Matching a set effective electron mass within crystals of four elements

Among 14 crystals of four elements, one with an effective electron mass within 0.020 mₑ of 0.580 mₑ is sought. Calculations with TASK in VASP are run for one candidate at a time. All structures were first relaxed with PBEsol, and these relaxed structures were used here.

Listed below is the band gap of the candidates, as found in earlier calculations.

\begin{tabular}{lr}
\hline
candidate & band gap (eV) \\
\hline
Al3In2As4P (Imm2) & 2.280 \\
CaMg2Hg3O6 (C2/m) & 3.169 \\
Be2GeSnP4 (I-4) & 1.296 \\
K3NaH4S4 (P1) & 5.625 \\
GaInCdTe4 (I-4) & 1.861 \\
LiGaHg2Te4 (I-4) & 1.347 \\
Ca2MgHg3O6 (C2/m) & 3.337 \\
GaCuHg2Te4 (I-4) & 0.368 \\
Zn5Te2Se2S (R3m) & 1.843 \\
Cd5Te2Se2S (R3m) & 1.394 \\
MnGaInTe4 (I-4) & 1.129 \\
KNa3H4S4 (P1) & 5.570 \\
GaAgHg2Te4 (I-4) & 0.381 \\
ZnHgSeS (P3m1) & 1.332 \\
\hline
\end{tabular}

For crystals of four elements, earlier results suggest that the effective electron mass is mostly larger where the band gap is larger. Candidates are chosen with this in mind.

First in line is LiGaHg2Te4, with an effective electron mass of 0.142 mₑ.

Since the value is below the target, a candidate with a larger band gap is chosen: Ca2MgHg3O6, at 3.337 eV. Its result is 0.640 mₑ.

By a linear estimate from the last two results, the target corresponds to a band gap of about 3.097 eV. Among those left, CaMg2Hg3O6 is nearest with 3.169 eV. It gives 0.584 mₑ.

With this result, the search has found its crystal.